The minimum direct gap of 10 crystals that contain lead is to be calculated with PBEsol in VASP, one candidate at a time, until one meets 2.75 eV within 0.08 eV. The table below gives the volume per atom of each candidate, taken from earlier calculations.

| candidate | volume per atom (Å³) |
|---|---|
| CdPbTe2O6 (Pm) | 16.1 |
| Nb2PbO6 (R3) | 13.5 |
| ZnSnPb3S5 (I4mm) | 24.0 |
| MgPbS2 (R3m) | 27.7 |
| PbF2 (P4_12_12) | 17.7 |
| MgPbS2 (Pmmn) | 21.7 |
| SnPbO3 (Pca2_1) | 14.8 |
| PbTe (zinc blende) | 46.7 |
| Pb3Se2S (P-3m1) | 27.5 |
| Zn4Pb4SeS7 (Cm) | 23.6 |

The choice of candidates was guided by earlier results for crystals that contain lead, in which a larger volume per atom mostly came with a smaller minimum direct gap.

The search starts with MgPbS2 (Pmmn), for which the minimum direct gap is 1.44 eV.

Since the result lies below the target, we turn to a crystal with a smaller volume per atom, namely SnPbO3 (14.8 Å³), which yields 2.13 eV.

With the result too low, the search moves to Nb2PbO6, whose volume per atom of 13.5 Å³ is smaller, and obtains 2.73 eV.

This is the crystal that was sought, and the search ends here.